Dependence of the mean nearest-neighbour distance of NbMoSe3S (P3m1) on the biaxial strain in the (0001) plane

For NbMoSe3S (P3m1), the biaxial strain in the (0001) plane is varied until the calculated mean nearest-neighbour distance equals 2.5268 Å within 0.0020 Å. All runs use PBE+D3(BJ) in VASP. Calculations are available only at the settings -3, -1.5, 0, +1.5 and +3 %.

Starting at 0 %, the calculation produces 2.5168 Å. At this stage the value was too low. It is known that stretching a crystal usually moves its atoms apart. The search therefore turned to +1.5 %, and the result was 2.5276 Å. That result is within the tolerance, and the search is complete after two runs.